Adjusting biaxial strain in the (001) plane to reach a set density in Cs2LiInCl6 (P4/mmm)

This search looked for the biaxial strain in the (001) plane that brought the density of Cs2LiInCl6 (P4/mmm) to 3.607 g/cm³, with a tolerance of 0.006 g/cm³, using PBEsol in GPAW. Calculations could be carried out only at -1.6, -0.8, 0, +0.8 and +1.6 %.

A first calculation was made at 0 %. The result was 3.574 g/cm³. The run left the value too low. As stretching a crystal usually lowers its density, the setting was moved to -1.6 %, and the result was 3.635 g/cm³. Following a straight line through the last two points, the target was expected at about -0.87 %. The next run, at -0.8 %, gave 3.606 g/cm³. The result lay close enough to the target of 3.607 g/cm³, so the search stopped here.